**Search over biaxial strain in the (100) plane for a chosen maximum zone-centre phonon frequency without LO shift of ReW (Cmmm)**

EAM calculations in LAMMPS 22 Jul 2025 are used to find the biaxial strain in the (100) plane at which ReW (Cmmm) has a maximum zone-centre phonon frequency without LO shift of 235.25 cm⁻¹, to within 2.00 cm⁻¹. Only the settings -2, -1, 0, +1 and +2 % are open for runs.

Run 1 at 0 % yields 212.52 cm⁻¹. This is too low, but one point gives no direction. Trying +1 %, which gives 200.16 cm⁻¹. The last two points put the target near -1.8 % on a straight line. Run at -2 %, the nearest available, gives 234.57 cm⁻¹. This meets the target within the tolerance, and no further runs are needed.